## Finding the pressure at which Al2Cu (I4/mcm) reaches a target volume per atom

I ask at which pressure the volume per atom of Al2Cu (I4/mcm) reaches 13.166 Å³, within 0.050 Å³, and answer this with LDA calculations in SIESTA 5.4.2. The settings available to me were 0, 3, 6 and 9 GPa, and I have no results in between.

The initial run at 0 GPa gives a value of 14.100 Å³. At this point my result was too high. It is known that pressure lowers the volume per atom, so the next setting I chose was 3 GPa, and it yielded 13.751 Å³. Following a straight line through the last two runs, the target should lie near 8.0 GPa. The nearest available setting, 9 GPa, gives 13.159 Å³. This matches the target of 13.166 Å³ within the tolerance, so I stopped the search after three runs.